The question considered here is the strain along [1-100] under uniaxial stress at which PtSn (NiAs type) attains a density of 12.975 g/cm³, with a tolerance of 0.006 g/cm³. Calculations with PBEsol, carried out in VASP 6.6.1, are used to answer it. Calculations are available only at -2, -1, 0, +1 and +2 %.

A first calculation at 0 % yields 12.999 g/cm³. Stretching a crystal usually lowers its density, as is known. As the value so far is too high, the search continues with +2 %, which produces 12.950 g/cm³.

A linear estimate from the last two runs places the target at about +1.0 %. The run is made at +1 %, the nearest available setting, and gives 12.975 g/cm³. This lies within the tolerance, and no further runs are required.

A complete list of the runs, in the order in which they were made, is given in the table below.

| strain (%) | density (g/cm³) |
|---|---|
| 0 | 12.999 |
| 2 | 12.950 |
| 1 | 12.975 |